Selecting from crystals of space group I4mm by Debye temperature

The task is to find, among 12 crystals of space group I4mm, a crystal with a Debye temperature of 309.92 K, within 10.00 K. The Debye temperature is computed for one candidate after another, using PET-OMAD-S in UPET. Before starting, we collect the volume per atom of each candidate. These results come from earlier calculations and appear in the table below.

| candidate | volume per atom (Å³) |
|---|---|
| K4Mg4Sb3P | 29.61 |
| ZrHf3Si4Se2S2 | 17.01 |
| CuAgAu | 14.99 |
| Ti3TaGe2 | 15.80 |
| SrMg2InGe | 24.94 |
| Zr3Hf3RuN7 | 11.35 |
| TaNbWC3 | 10.75 |
| ZrHfTiN3 | 10.93 |
| PdPt3SiGe3 | 15.34 |
| Zr3HfSi4Se2S2 | 17.18 |
| YScInN3 | 12.74 |
| VSiGe | 13.35 |

For crystals of space group I4mm, earlier results link the volume per atom to the Debye temperature. A larger volume per atom mostly comes with a lower Debye temperature. The search follows this trend.

Step 1: calculate ZrHfTiN3. The result is 602.14 K.

We are above the target. We therefore move to a larger volume per atom. The candidate SrMg2InGe has 24.94 Å³ and gives 282.40 K.

That value is too low. A smaller volume per atom should help, so we try Zr3HfSi4Se2S2 (17.18 Å³). The result is 445.70 K.

Step one is to fix the range. By the search rule and the results so far, the volume per atom of the wanted crystal lies between 17.18 Å³ and 24.94 Å³. Step two is to compare the untried candidates with this range. No candidate falls within it. The closest result stays with SrMg2InGe, at 282.40 K.